Which of 15 crystals that contain silicon has a bulk modulus of 242 GPa, within 7 GPa? The bulk modulus is calculated with PET-OMAD-S in UPET, one candidate at a time. Earlier calculations provide the volume per atom for each candidate, as listed in the table.

```
candidate	volume per atom (Å³)
ZrTa3Si4 (Pmm2)	16.19
PdPtSi (half-Heusler)	15.09
ZnSiSb2 (I-42d)	27.07
Lu2Sc2Si3 (P-6m2)	24.67
Pt4Si3Ge (Cmc2_1)	15.19
CaSi2 (P4_332)	21.07
Si2Sn (P3m1)	24.43
Mg2SiGeO6 (R3)	9.31
Si8GeSn (P1)	21.42
CoRuSi2 (P4/mmm)	11.38
In2PdSi2 (P-3m1)	20.09
Hf3Si3N8 (R-3m)	10.73
WSiC2 (Cm)	11.53
Ti3Mo3Si4 (Amm2)	14.32
TiTaSiC3 (C222_1)	12.41
```

Among crystals that contain silicon, earlier results link a larger volume per atom to a lower bulk modulus in most cases. This guides the search.

1. The search begins with Pt4Si3Ge, which gives a bulk modulus of 180 GPa.
2. The value falls short of the target. A smaller volume per atom is called for. Hf3Si3N8 has 10.73 Å³ and gives 244 GPa.

This meets the target of 242 GPa, so the search ends here.